Selecting among crystals that contain strontium by formation energy

Task: find which of 12 crystals that contain strontium has a formation energy of −0.598 eV/atom, within 0.070 eV/atom. Formation energy is calculated one candidate at a time with SevenNet-l3i5 in SevenNet 0.13.0. The table lists the volume per atom of every candidate, taken from earlier calculations.

```
candidate	structure	volume per atom (Å³)
Sr4As2O	I4/mmm	28.143
SrMg2Bi2	P-3m1	32.920
SrO	rock salt	17.638
SrSbO3	cubic perovskite	14.887
Sr2TiSnO6	P4/mcc	13.004
Sr2ZrHfO6	P4mm	14.555
SrZrSnPbO6	Pm	14.604
Sr2TiSnO6	Pmm2	13.162
Sr3Ti2NbO9	P4/mmm	12.782
Sr2SnPbO6	Fm-3m	14.903
SrHf2PbO6	P-6m2	15.845
Sr2HfTiN4	C2/m	13.881
```

The choice is guided by earlier results for crystals that contain strontium: where the volume per atom is larger, the formation energy is mostly higher as well.

First run: Sr2TiSnO6 (Pmm2), giving −2.660 eV/atom.

The result is below target. Next is SrMg2Bi2, with a larger volume per atom of 32.920 Å³, giving −0.559 eV/atom.

The target is met within the tolerance, and this crystal ends the search.